## Formation energy of crystals that contain molybdenum: locating a target value

Search among 9 crystals that contain molybdenum for a formation energy of −2.4758 eV/atom, within 0.0900 eV/atom. Each candidate is calculated separately with r2SCAN, using the unnamed plane-wave code. Previous calculations provide the mean nearest-neighbour distance of all candidates. They are collected in the following table.

```
candidate         mean nearest-neighbour distance (Å)
K3MoI6 (Fm-3m)                                 3.1570
Na2MoO4 (spinel)                               1.9471
PtIrWMo (Pmmm)                                 2.7303
WMoS6 (P4/mmm)                                 2.3266
V3MoO8 (Cm)                                    1.8292
VMo3 (Fm-3m)                                   2.6903
TaWMoN3 (P3m1)                                 2.1817
Ta5W4Mo (P4/mmm)                               2.7895
K2TiMoO6 (Amm2)                                1.9645
```

Within crystals that contain molybdenum, earlier results show that candidates with a larger mean nearest-neighbour distance mostly have a higher formation energy. The next candidate is chosen accordingly.

First candidate: K3MoI6, with −1.2221 eV/atom.

Since the value exceeds the target, we move to a smaller mean nearest-neighbour distance and take PtIrWMo, whose mean nearest-neighbour distance is 2.7303 Å. The result is −0.2821 eV/atom.

Against expectation, PtIrWMo moved the result away from the target. The mean nearest-neighbour distance alone does not determine the outcome. The search goes on. To lower the result, V3MoO8 is taken next, with a smaller mean nearest-neighbour distance of 1.8292 Å. It gives −2.4191 eV/atom.

This crystal meets the target −2.4758 eV/atom within the tolerance, so it is the one sought. The search ends after three runs.